Searching films with (110) faces for a target electron affinity

The target is an electron affinity of 4.8 eV, within 0.2 eV, and the candidates are 9 films with (110) faces. Calculations with PBEsol in GPAW are run for one candidate after another.

The table below lists the band gap of each candidate, taken from earlier calculations.

```
candidate	crystal structure	film	band gap (eV)
TlBr(110)	rock salt	18.6 Å	2.10
SiCO4(110)	C222_1	13.3 Å	2.96
Si3GeC2(110)	C222_1	13.6 Å	0.52
BaSrTe2(110)	–	9 Å, Ba at the surface	1.48
Ge(110)	diamond	4.0 Å, H-capped	1.79
CsF(110)	rock salt	4.3 Å	4.51
AgI(110)	rock salt	10.6 Å	0.42
TiSnSe4(110)	Imma	5.2 Å	0.43
CsCl(110)	CsCl type	23.0 Å	4.53
```

Previous results for films with (110) faces point to a common trend, in which candidates with a larger band gap mostly have a smaller electron affinity. This trend is used to pick the next candidate. The first candidate is BaSrTe2(110), with a calculated electron affinity of 2.5 eV. To bring the value up, the next candidate should have a smaller band gap. The choice is AgI(110), at 0.42 eV, which gives 4.7 eV. That meets the target of 4.8 eV within the tolerance, and the search stops after two runs.